The question here is which of 13 crystals that contain selenium has a Debye temperature of 277 K, within 7 K. The Debye temperature is calculated with PBEsol in VASP 6.6.1, one candidate at a time.

The table below lists the volume per atom for each candidate, taken from earlier calculations.

```
candidate,structure,volume per atom (Å³)
Cd3HgTe2SeS,Cm,30.321
ZnCd3Se4,Cm,26.700
ZnIn2Se4,P-42m,26.556
La2SeO2,P-3m1,20.110
Al2Se2S,Imm2,23.653
Cd3Te2Se,Imm2,32.114
Sn3SeS2,P-3m1,24.548
Ca2SeS,P4/mmm,23.903
Pb5Se3S2,I4/mmm,27.358
ZnCd4Se2S3,Imm2,24.806
Pb4TeSe3,Pm-3m,29.784
Pb5Se4S,I4/mmm,27.891
KAu3Se2,P-3m1,26.980
```

Earlier results for crystals that contain selenium show that those with a larger volume per atom mostly have a lower Debye temperature, so I used that to guide the choice. First came KAu3Se2. Its Debye temperature came out at 108 K. That is too low, so the next candidate has a smaller volume per atom: Al2Se2S, with 23.653 Å³. It gave 279 K. Since that is close enough to 277 K, this crystal is the one the search was meant to find, and the search ends after two runs.